# Finding the biaxial strain in the (0001) plane at which LaNdO3 (P3m1) reaches a target strain normal to the plane

The question is which biaxial strain in the (0001) plane gives LaNdO3 (P3m1) a strain normal to the plane of 0.67 %, with a tolerance of 0.10 %. SevenNet-0+D3(BJ) calculations in SevenNet 0.13.0 settle it. Runs are restricted to -1, -0.5, +0.5 and +1 %, and the search is confined to these settings.

First, +1 %: the run gives −1.28 %.

It is known that a crystal that is stretched in a plane usually gets thinner across it. Because the current value is too low, the next run used −0.5 % and obtained 0.61 %. That result is within the tolerance, and the search stops after two runs.